There are 12 crystals of three elements to choose from, and the target is a maximum zone-centre phonon frequency without LO shift of 215 cm⁻¹, within 20 cm⁻¹. Each candidate gets its own LDA calculation in VASP.

Each candidate's bulk modulus has been calculated before, and the values are listed below.

```
candidate  structure  bulk modulus (GPa)
Al3PN2          Imm2              151.58
Na2MgZn     P6_3/mmc               23.15
Zn3Te2Se       I-4m2               60.10
Al2CuIr      Heusler              195.51
AlGa2As3        P3m1               74.98
Al3As2P        I-4m2               79.89
HfMoSi2         Pmm2              175.00
Al2InP3        I-4m2               83.22
Ba2NCl          R-3m               51.69
W2MoSi6         C222              235.68
SiGeO4          Cmmm              289.15
Cd3TeS2         P3m1               57.99
```

For crystals of three elements, earlier calculations suggest that the maximum zone-centre phonon frequency without LO shift is mostly higher when the bulk modulus is higher. The choice of candidates follows that trend.

Starting with Al3As2P, the calculation gives 428 cm⁻¹. Too high, then. Next is Ba2NCl, whose bulk modulus of 51.69 GPa is lower, and it yields 372 cm⁻¹. Since the value is above the target, Na2MgZn follows, its bulk modulus of 23.15 GPa being lower. It returns 212 cm⁻¹. This crystal fits, and the search ends here.